## A crystal with a chosen elastic constant C12 among crystals of space group R3

Which of 9 crystals of space group R3 has an elastic constant C12 of 147 GPa, within 5 GPa? Each candidate is calculated in turn. The calculations use LDA in CP2K. The formation energy of every candidate is known from earlier calculations. It is listed below.

| candidate | formation energy (eV/atom) |
|---|---|
| ScGaIn2O6 | −2.3832 |
| YBiI6 | −1.3407 |
| CdBiO3 | −1.0879 |
| Si3Ge3N8 | −0.9091 |
| Cd2BiSbO6 | −1.2979 |
| Al3GaO6 | −3.0711 |
| Al3BiO6 | −2.7029 |
| Ge7C | 0.3812 |
| Mg2TiSiO6 | −3.1029 |

Earlier results for crystals of space group R3 show a trend. Those with a higher formation energy mostly have a lower elastic constant C12. This guides the choice. The rule applies only to crystals of space group R3.

The search starts with CdBiO3. The result is 129 GPa. The value falls short. A lower formation energy should help. YBiI6 has −1.3407 eV/atom and gives 9 GPa. For YBiI6, the value went the wrong way. The rule of thumb failed here. The formation energy alone does not decide. The search continues. Since the result falls short of the target, the next candidate is chosen with a lower formation energy. This is Al3GaO6, with a formation energy of −3.0711 eV/atom, and its calculation yields 166 GPa. A straight line through the last two results puts the target at a formation energy of about −2.8617 eV/atom. Of the remaining candidates, Al3BiO6 comes nearest, at −2.7029 eV/atom. It gives 146 GPa. That is the crystal looked for. No further candidates are needed.